I looked for the biaxial strain in the (001) plane at which MnInPd2 (Heusler) has a magnetocrystalline anisotropy per volume of 0.229 MJ/m³, allowing 0.050 MJ/m³ either way, and used LDA in GPAW for every run. Runs can be done at 0, +1, +2 and +3 % and at no other setting.

I started at 0 %, which gave 0.000 MJ/m³.

The first run, made at the limit of the available settings, produced a value that was too low. All remaining candidates therefore lay on one side of it, and of these I took +1 %, which gave 0.210 MJ/m³. Since this lies within the tolerance, no further runs were needed. The search took two runs in total.